**Selection of a crystal by Fermi velocity among crystals that contain molybdenum**

This section searches 11 crystals that contain molybdenum for a Fermi velocity of 4.770 ×10⁵ m/s, within 0.100 ×10⁵ m/s. Calculations are done individually with GPAW, using WC. Structures were taken from a prior relaxation with PBEsol. The mean atomic mass of each candidate is already known and is listed below.

| candidate | structure | mean atomic mass (u) |
|---|---|---|
| VMoN2 | P4/mmm | 43.7 |
| MnMoP2 | P-3m1 | 53.2 |
| NbMo3 | Cmmm | 95.2 |
| HfMoN2 | P4/mmm | 75.6 |
| PtMoSi | I4mm | 106.4 |
| NbW2Mo | P4mm | 139.1 |
| MoP | WC type | 63.5 |
| VMoC | R3m | 53.0 |
| TaW2Mo | P2/m | 161.1 |
| ZrMoN2 | R-3m | 53.8 |
| NbMoN2 | P-3m1 | 54.2 |

Earlier results for crystals that contain molybdenum show that those with a higher mean atomic mass mostly have a higher Fermi velocity. This guides the choice of candidates.

The search starts with MnMoP2, which gives 3.953 ×10⁵ m/s. The result falls short of the target. The next candidate has a higher mean atomic mass: HfMoN2 (75.6 u), which gives 4.998 ×10⁵ m/s. From a straight line through the two most recent results, the target lies at a mean atomic mass of about 70.7 u. The next run is therefore MoP (mean atomic mass 63.5 u), giving 6.202 ×10⁵ m/s. Contrary to expectation, MoP lies further from the target. Factors other than the mean atomic mass evidently matter, and the search goes on. Since the value is above the target, ZrMoN2 is chosen next for its lower mean atomic mass of 53.8 u. It yields 4.755 ×10⁵ m/s. The result matches the target, which identifies this crystal as the one sought and ends the search.